## Picking one of the crystals of four elements by its volume per atom

We have 10 crystals of four elements. We want one with a volume per atom of 13.5 Å³, give or take 0.9 Å³. Each candidate is calculated in turn, using PBEsol in SIESTA 5.4.2.

We already know the mean atomic mass for every candidate. Here it is:

```
candidate           mean atomic mass (u)
Si2GeSnO8 (Imm2)                      31
Na2TaBiO6 (P4/mmm)                    53
YScIn2O6 (P-3m1)                      46
CrAlW2N2 (P4mm)                       79
Hf2Ta3V3C8 (Pm)                       72
InCuSeS (P3m1)                        72
In4CN2O (I-42m)                       64
AlGa3As3P (Pm)                        61
K2CuSbI6 (Fm-3m)                     102
CdHg4Te4Se (I-4)                     150
```

In earlier results for crystals of four elements, mean atomic mass and volume per atom mostly rise together. So we pick candidates by their mean atomic mass.

We start with Si2GeSnO8. The result is 9.5 Å³. With the result below the target, the search moved to YScIn2O6, whose mean atomic mass is higher at 46 u, and obtained 13.6 Å³. This crystal meets the target, 13.5 Å³, and we stop after two runs.